Goal: find the pressure at which Ga3InO6 (Cm) has a lattice parameter c of 5.979 Å, within 0.003 Å. We use SevenNet-l3i5 calculations in SevenNet. Values are available at 0, 2.5, 5 and 7.5 GPa. Other settings have no entries.

Run 1 is at 0 GPa. The result is 6.005 Å. Because pressure usually shortens the lattice parameters, a value that is too high calls for a move to 5 GPa. The run with 5 GPa gives 5.956 Å. The last two runs give a linear estimate of about 2.7 GPa. The next run is at 2.5 GPa, the nearest available setting. It gives 5.979 Å. This matches the target of 5.979 Å within the tolerance. The search stops after three runs.